Aim: to find which of 11 crystals of space group P6_3/mmc has an elastic constant C11 of 368.35 GPa, within 10.00 GPa. The elastic constant C11 is calculated with PBEsol in the unnamed plane-wave code, one candidate at a time. The volume per atom of each candidate is known from earlier calculations and is listed below.

| candidate | volume per atom (Å³) |
|---|---|
| MnNiSn | 14.4 |
| Al3Rh | 15.1 |
| Ti3GaN2 | 11.5 |
| Ag | 16.7 |
| Nb3AlC2 | 13.2 |
| Zr2RuN | 14.8 |
| MgSc2N | 17.4 |
| ThHg2 | 24.9 |
| Ti2AlN | 12.9 |
| V2SnC | 13.2 |
| NbMoN2 | 10.2 |

Earlier results for crystals of space group P6_3/mmc show that those with a larger volume per atom mostly have a lower elastic constant C11. This guides the choice of candidates.

First to be calculated is MnNiSn, with 214.87 GPa.

Too low. Moving to a smaller volume per atom, the search takes NbMoN2, whose volume per atom is 10.2 Å³, and obtains 623.38 GPa.

A straight line through the last two results puts the target at a volume per atom of about 12.8 Å³. Of the remaining candidates, Ti2AlN (12.9 Å³) comes nearest, and it gives 330.33 GPa.

The result falls short of the target. The next candidate therefore has a smaller volume per atom: Ti3GaN2 (11.5 Å³), which gives 364.50 GPa.

This is the crystal that was sought, and the search ends.